This entry records the search for the strain along [1-100] under uniaxial stress at which the volume per atom of Cs3Bi2Br9 (P-3m1) reaches 39.5 Å³, within 0.1 Å³. Each run is a PBEsol calculation performed in CP2K 2026.2. Calculations are available only at the following settings: 0, +1.5, +3 and +4.5 %.

Starting at 0 %, the value obtained is 38.8 Å³. So far the result is too low. It is known that stretching a crystal usually gives it more volume. The search therefore moves to +3 %, which yields 39.3 Å³.

The straight line defined by the last two runs meets the target at approximately +4.2 %. The next run is therefore made at +4.5 %, the nearest available setting, giving 39.6 Å³. This lies within the tolerance around the target of 39.5 Å³, and the search ends after three runs.